Search among crystals of space group C2/m for a given effective hole mass

The question is which of 13 crystals of space group C2/m has an effective hole mass of 1.638 mₑ, within 0.050 mₑ. The effective hole mass is calculated for one candidate at a time with rVV10 in the unnamed code.

The following table lists the previously calculated minimum direct gap of each candidate.

\begin{tabular}{lr}
\hline
candidate & minimum direct gap (eV) \\
\hline
ZrPtS4 & 0.69 \\
B2PN & 1.25 \\
GeSnSb4S8 & 0.39 \\
WMoTe3S & 0.96 \\
HfPtS4 & 0.77 \\
GeSnBi4Te8 & 0.40 \\
Al2Se5 & 1.40 \\
BiSbS3 & 0.62 \\
Nb2Sn3S10 & 0.51 \\
BiI & 0.42 \\
AlB3N4 & 2.76 \\
InSbS & 0.82 \\
H4C9N2O & 1.47 \\
\hline
\end{tabular}

Previous results on crystals of space group C2/m were used as a guide. For these, a larger minimum direct gap has mostly been accompanied by a larger effective hole mass.

The first candidate is Al2Se5, for which an effective hole mass of 0.816 mₑ is obtained. The value is too low. A candidate with a larger minimum direct gap, AlB3N4 at 2.76 eV, was calculated next and yields 1.605 mₑ. This crystal meets the tolerance and is the one that was looked for.